The target is an electronic permittivity of 7.935 for TiO2 (P4_2/mnm), within 0.005. The setting to vary is biaxial strain in the (001) plane. Each run uses PBEsol in the unnamed plane-wave code. The settings at which a calculation may be performed are restricted to -1, -0.5, 0, +0.5 and +1 %.

At +1 %, the first run yields 7.825. The first run used a setting at one end of the range. Its result was too low. Only settings on one side remain. The next run uses 0 %. It gives 7.883.

A linear estimate puts the target near −0.90 %. The nearest setting available is −1 %. There the result is 7.933. The target is met within the tolerance. That ends the search after three runs.